# A target band gap among crystals of space group P3m1

The search covers 15 crystals of space group P3m1. The target is a band gap of 0.617 eV with a tolerance of 0.080 eV, and each candidate is calculated singly with PBEsol in PySCF. The geometries used here come from an earlier relaxation with r2SCAN.

The candidates and their known mean atomic masses are listed below.

```
candidate,mean atomic mass (u)
B3Sb2As,58.48
Si3C,24.07
SrMg2AsP,48.43
CaMg2AsP,38.92
AlBN2,16.45
SnC,65.36
In2AsP,83.88
LiSbS2,48.21
Ru3SiGe4,77.73
Hg4SeS3,122.19
Y2Au2GeSn,127.18
ZrZnN2,46.15
AlGa5As2N4,48.46
SiGe,50.36
BaMg2AsP,58.37
```

Earlier work on crystals of space group P3m1 links the mean atomic mass to the band gap inversely. Where the mean atomic mass is higher, the band gap mostly falls. This guides the selection.

Hg4SeS3 is calculated first. The result is 0.000 eV.

Too low a value calls for a lower mean atomic mass. The candidate In2AsP, with 83.88 u, is calculated next and gives 0.000 eV.

The value falls short of the target, so the search moves to a lower mean atomic mass. The next candidate, SnC, has 65.36 u. It yields 0.000 eV.

This result is too low. A crystal with a lower mean atomic mass is taken next. This is LiSbS2, with a mean atomic mass of 48.21 u, and it gives 0.559 eV.

This is the crystal that was looked for. No further candidate needs to be examined.